Calculations with TPSS, run in VASP, are used to find the biaxial strain in the (100) plane that gives Sr2TaInO6 (C2/m) a minimum direct gap of 3.895 eV within 0.010 eV. The structures used were those relaxed previously with PBE, a separate method. Calculations are possible at 0, +1, +2 and +3 % and at no other settings.

Starting at 0 %, the result is 3.985 eV. Since the first run was made at an extreme setting and returned a value that was too high, the search can continue in one direction only. The next run used +2 % and gave 3.792 eV.

A straight line through the last two runs reaches the target at about +0.9 %. The nearest setting available is +1 %, which gives 3.893 eV. This agrees with the target of 3.895 eV within the tolerance. The search stops.